### Films that contain sulfur and their electron affinities: finding the one we needed

Among 15 films that contain sulfur, we looked for a crystal whose electron affinity came to 3.51 eV, to within 0.06 eV, running LDA in VASP for one candidate at a time. We did not relax the structures in these runs. That had been done beforehand with HSE06.

Here is the band gap for each candidate, as known from earlier calculations.

| candidate | crystal structure | film | band gap (eV) |
|---|---|---|---|
| Bi2SO2(001) | Pnnm | 9.5 Å | 0.437 |
| Mg2ZnSe2S(100) | Cmc2_1 | 18.5 Å | 2.343 |
| Cu2SiS3(100) | Cmc2_1 | 10.8 Å | 1.684 |
| In2S3(11-20) | R-3c | 13.1 Å | 0.389 |
| K2S3(100) | Cmc2_1 | 14.3 Å | 1.277 |
| AlCu2BS4(100) | I-4 | 7.6 Å | 1.153 |
| RhSbS(001) | P2_13 | 12.0 Å | 0.239 |
| Mg2CdSeS2(010) | Cmc2_1 | 3.6 Å | 2.845 |
| CdZnS2(110) | I-42d | 7.9 Å | 1.833 |
| Ag3AsS4(100) | Pmn2_1 | 3.9 Å | 1.418 |
| Ag2SnSeS2(100) | Cmc2_1 | 18.3 Å | 0.532 |
| SrS3(010) | Aea2 | 16.1 Å | 1.149 |
| Sr2ZnCu2S2O2(100) | I4/mmm | 7.9 Å | 0.612 |
| CaCu2S2(11-20) | P-3m1 | 15.4 Å | 1.013 |
| Mg2AlAgS4(100) | I-42m | 14.2 Å | 1.345 |

Earlier results for films that contain sulfur showed that those with a larger band gap mostly had a smaller electron affinity. We used that to guide the choice.

1. We started with RhSbS(001), which gave 4.85 eV.
2. To bring the value down, the next pick had a larger band gap. It was Cu2SiS3(100), whose band gap was 1.684 eV, and the result was 3.76 eV.
3. A straight line through the last two results put the target at a band gap of about 2.015 eV. Of the crystals left, CdZnS2(110) came nearest, with 1.833 eV, and it gave 4.40 eV.
4. The result for CdZnS2(110) moved away from the target, against the rule of thumb, so band gap was not all that mattered. We went on with the search. Since the result was above the target, we moved to a larger band gap and took Mg2CdSeS2(010) (2.845 eV), which gave 3.54 eV.

So this was the crystal we had been looking for.